The search covers 11 crystals of four elements. The goal is a band gap of 1.9 eV, within 0.2 eV. Each candidate is calculated in turn with HSEsol in VASP 6.6.1. The geometries come from an earlier relaxation with PBEsol.

The candidates and their known mean atomic mass are as follows:

```
candidate   structure  mean atomic mass (u)
Cu2ZnSnS4      Pmn2_1                    55
AlInAg2O4       P-31m                    53
Co3GeSnS2        R-3m                    62
Mg4ZrSnO8       F-43m                    31
ScZnAlO4          R3m                    29
Sc3AlIn2N6       Pmm2                    40
ZrHfTi2O8        Pmm2                    41
MgHgTeSe          R3m                   108
GaInCu2O4       P-3m1                    47
Cu4BN2Cl       P4/mmm                    41
Cs2AgAuCl6      Fm-3m                    78
```

Earlier results for crystals of four elements show that a higher mean atomic mass mostly goes with a smaller band gap. This guides the choice among the candidates.

First comes Co3GeSnS2, with a band gap of 0.0 eV. This is below the target. A candidate with a lower mean atomic mass is needed, and Sc3AlIn2N6 (40 u) is chosen. It gives 2.2 eV. The value is too high. So the next pick is GaInCu2O4, whose mean atomic mass is higher, at 47 u. It gives 1.8 eV. GaInCu2O4 gives 1.8 eV, which meets the target of 1.9 eV. The search needed three runs.